Which of 12 crystals that contain phosphorus has a density of states near the Fermi level of 0.41 states/eV per atom, within 0.01 states/eV per atom? To find out, the density of states near the Fermi level is calculated for one candidate at a time with LDA in SIESTA 5.4.2. Before these calculations, the crystal structures had been relaxed with a different method, namely PBE+D3(BJ).

Each candidate's mean atomic mass, known beforehand, appears in the table that follows.

| candidate | structure | mean atomic mass (u) |
|---|---|---|
| NbSbP2Cl2 | P-6m2 | 57.92 |
| ScAu2AsP2 | P-6m2 | 95.96 |
| WPF | P-6m2 | 77.94 |
| Al2B2PN3 | P3m1 | 18.57 |
| GaB3P2N2 | P3m1 | 24.01 |
| Cu2PbP2Cl2 | Fmm2 | 66.73 |
| NbBiP2I2 | P2/m | 102.94 |
| GaBPN | P3m1 | 31.38 |
| Cu2SnP2Cl2 | Fmm2 | 54.09 |
| TaPC2 | P3m1 | 58.99 |
| Al2PN | P3m1 | 24.74 |
| Ga2B2PN3 | P3m1 | 29.26 |

For crystals that contain phosphorus, earlier results suggest that the mean atomic mass and the density of states near the Fermi level tend to rise together: a higher mean atomic mass mostly comes with a higher density of states near the Fermi level. This guides the choice of candidates.

We start with TaPC2, for which the calculation gives 0.26 states/eV per atom.

Because the last value is too low, the next candidate should have a higher mean atomic mass. WPF, at 77.94 u, is chosen and yields 0.92 states/eV per atom.

A linear estimate from the last two results places the target at a mean atomic mass of roughly 63.30 u. Among those left, Cu2PbP2Cl2, with 66.73 u, is nearest, and its result is 0.41 states/eV per atom.

With that, the search is over, since this crystal matches the target within the tolerance after three runs.